## Picking a candidate from crystals of space group P4/mmm with a given formation energy

To find which of 13 crystals of space group P4/mmm has a formation energy of -2.063 eV/atom within 0.100 eV/atom, I calculated the formation energy for one candidate at a time with PBEsol in GPAW 26.7.0. For each candidate, the mean nearest-neighbour distance is known from earlier work. The table lists them.

```
candidate  mean nearest-neighbour distance (Å)
La2VZnO6                                  2.06
Na2CuBiF6                                 2.28
FeCo2Cu                                   2.48
Ta2CuW                                    2.73
Al4CuAg                                   2.52
Sr2CaPbO                                  2.70
TiInRu2                                   2.67
ScTaCd2O6                                 2.09
CaCuO2                                    2.06
TaPt                                      2.79
TaO2F                                     1.96
CoWSi2Ge2                                 2.51
Ta2PtW                                    2.78
```

A rule of thumb from earlier work on crystals of space group P4/mmm: where the mean nearest-neighbour distance is larger, the formation energy is mostly higher. This guides the choice here. For Sr2CaPbO, the first one tried, the formation energy is -1.537 eV/atom. That is too high, so the next candidate should have a smaller mean nearest-neighbour distance: Al4CuAg, with 2.52 Å. It gives 0.064 eV/atom. The result for Al4CuAg moved away from the target. The mean nearest-neighbour distance is a guide here, not the whole story. To bring the value down, the next candidate needs a smaller mean nearest-neighbour distance. That is TaO2F, with 1.96 Å, which gives -2.872 eV/atom. Fitting a straight line to the last two results gives a mean nearest-neighbour distance of about 2.11 Å. The remaining candidate closest to that is ScTaCd2O6 (2.09 Å), and it comes out at -2.097 eV/atom. So this crystal is the one, found after four runs.